The aim here is to find the strain along [0001] under uniaxial stress at which the density of Hf4WC5 (R-3m) reaches 13.43 g/cm³, within 0.01 g/cm³. This is done with calculations using PBEsol in VASP. It should be kept in mind that runs are possible only at 0, +0.8, +1.6 and +2.4 %.

The search starts at 0 %, where the result is 13.55 g/cm³.

At this stage the value is too high. Since stretching a crystal usually lowers its density, the search moved to +1.6 %, and the calculation there gave 13.43 g/cm³. This meets the target of 13.43 g/cm³ within the tolerance, and the search ends.